Which of 11 films that contain zinc has a band gap of 2.61 eV within 0.10 eV is determined by LDA calculations in VASP, one candidate at a time.

Earlier calculations provide the mean nearest-neighbour distances below for the candidates.

| candidate | crystal structure | film | mean nearest-neighbour distance (Å) |
|---|---|---|---|
| ScZnAlO4(11-20) | R3m | 4.8 Å | 1.85 |
| MgZn2S3(010) | Cc | 17.2 Å | 2.30 |
| ZnCdHgS3(010) | Imm2 | 7.9 Å | 2.36 |
| Li3Zn2SbO6(010) | C2/m | 9.0 Å | 1.98 |
| MnZnSe2(001) | – | 10 Å, Zn at the surface | 2.55 |
| Zn5TeS4(100) | I-4m2 | 3.9 Å | 2.24 |
| Mg3Zn3Sn2(0001) | – | 10 Å, Zn at the surface | 2.82 |
| Mg3ZnO4(11-20) | P3m1 | 6.4 Å | 1.90 |
| Zn2CdTe3(11-20) | P3m1 | 8.7 Å | 2.60 |
| MnZn2Ni(110) | P4/mmm | 5.6 Å | 2.43 |
| Mg2ZnO3(10-10) | P-3m1 | 5.1 Å | 1.88 |

For films that contain zinc, earlier results show that a larger mean nearest-neighbour distance mostly goes with a smaller band gap, and the choice of candidates follows this.

ZnCdHgS3(010) comes first and gives 1.24 eV. The value is below the target. A candidate with a smaller mean nearest-neighbour distance, Li3Zn2SbO6(010) at 1.98 Å, gives 2.55 eV. This crystal satisfies the target within tolerance and is the one sought.